Calculations with PBEsol, done in GPAW, are used to find the strain along [001] under uniaxial stress at which the volume per atom of NaAlSi (P4/nmm) comes to 20.775 Å³, within a tolerance of 0.020 Å³. For reference, the available settings are -0.75, 0, +0.75 and +1.5 %, and no others.

The first run, at 0 %, gives 20.558 Å³. It is known that stretching a crystal usually gives it more volume. With the current value too low, the next setting to try is +0.75 %, which yields 20.657 Å³. A straight line through the last two runs reaches the target at about +1.64 %. The nearest available setting is +1.5 %, which gives 20.765 Å³. The value is now close enough to 20.775 Å³, and the search ends after three runs.